The task is to find the biaxial strain in the (0001) plane at which LaHg2 (P6/mmm) has a volume per atom of 25.025 Å³. A result within 0.020 Å³ counts. We use PBEsol in Quantum ESPRESSO. We can only run the calculation at a fixed set of settings. These are -3, -2, -1 and 0 %.

Our starting point is 0 %. There the value is 25.245 Å³. So far the value is too high. Since stretching a crystal usually gives it more volume, the search moves to −1 %. That run gives 25.159 Å³. A linear estimate gives about −2.6 %. We pick −3 %, the closest available setting. The run gives 24.930 Å³. From a straight line through the last two results, we expect the target near −2.2 %. The nearest setting on offer is −2 %. There we get 25.022 Å³. This is close enough to the target of 25.025 Å³. We stop here.